The aim was to identify, among 12 crystals of space group P4mm that contain palladium, a crystal whose longitudinal speed of sound is 4.824 km/s to within 0.040 km/s, with each candidate calculated in turn by PET-OMat-S in UPET 0.3.1.

The following table collects the mean nearest-neighbour distances of the candidates, which are known from earlier calculations.

```
candidate,mean nearest-neighbour distance (Å)
Fe2Co3Pd3,2.5359
CoPdSi2,2.3573
MnFe3Pd2Pt2,2.6896
Ti2ZnPd,2.6993
FeCo3Ni3Pd,2.5018
FeCo2Pd,2.5006
CoPdSiGe,2.3993
FeNi4Pd2Pt,2.5355
MnFe2Ni8Pd,2.5053
MnFeNi9Pd,2.4975
MnFe3Ni2Pd2,2.5717
MnFe3Co2Pd2,2.5422
```

Earlier results for crystals of space group P4mm that contain palladium show that those with a larger mean nearest-neighbour distance mostly have a lower longitudinal speed of sound. This guides the choice among the candidates.

A first calculation for CoPdSiGe gives 5.261 km/s. Being too high, this led us to a candidate with a larger mean nearest-neighbour distance, namely FeCo3Ni3Pd (2.5018 Å), for which the calculation gives 5.566 km/s. The result for FeCo3Ni3Pd runs counter to the rule of thumb and lies further from the target, so the mean nearest-neighbour distance does not settle the matter by itself. As the result is too high, MnFe3Pd2Pt2 was taken next because of its larger mean nearest-neighbour distance, 2.6896 Å, and it gives 4.548 km/s. The value lies below the target, and the next candidate, MnFe3Ni2Pd2, has a smaller mean nearest-neighbour distance of 2.5717 Å. It yields 4.805 km/s. As this value agrees with 4.824 km/s within the tolerance, this is the crystal sought, and the search ends here.